A worked search: matching a target maximum zone-centre phonon frequency without LO shift among crystals of space group P6_3mc

Using LDA in CP2K 2026.2, we calculate the maximum zone-centre phonon frequency without LO shift of one candidate at a time, looking among 9 crystals of space group P6_3mc for one that gives 145.77 cm⁻¹ within 4.00 cm⁻¹. The following table collects the mean nearest-neighbour distance of each candidate from earlier calculations.

| candidate | mean nearest-neighbour distance (Å) |
|---|---|
| Ga2TeSe | 2.48 |
| GaInSeS | 2.48 |
| ZnHgSe2 | 2.48 |
| ZnS | 2.30 |
| HgPbTe2 | 2.86 |
| RbSnAs | 2.91 |
| CsSnAs | 2.96 |
| HgS | 2.52 |
| ZnPbTe2 | 2.71 |

Earlier results tell us something helpful about crystals of space group P6_3mc: those with a larger mean nearest-neighbour distance mostly have a lower maximum zone-centre phonon frequency without LO shift. We let this guide the search.

The first candidate is ZnHgSe2, and its maximum zone-centre phonon frequency without LO shift comes out as 236.28 cm⁻¹. We are above the target, so we go to HgPbTe2, whose mean nearest-neighbour distance of 2.86 Å is larger. This gives 144.42 cm⁻¹. This lies within the tolerance, so the search ends with this crystal.